At which share of Al replaced by Ga does the band gap of LiAlS2 (P-4m2) come to 2.067 eV, within 0.060 eV? This is determined by calculations with r2SCAN+D3(BJ)-ATM in the unnamed code. The crystal structures were relaxed with PBE+D3(BJ) beforehand. Only 0, 33.3, 66.7 and 100 % are available as settings for the runs.

The initial calculation is made at 0 % and returns 3.062 eV.

With 66.7 %, the next run gives 2.094 eV. This follows from the first run, which used the outermost setting and returned a value that was too high, so only one side of the range was left to search.

The search ends here, since the result is close enough to the target. Total: two runs.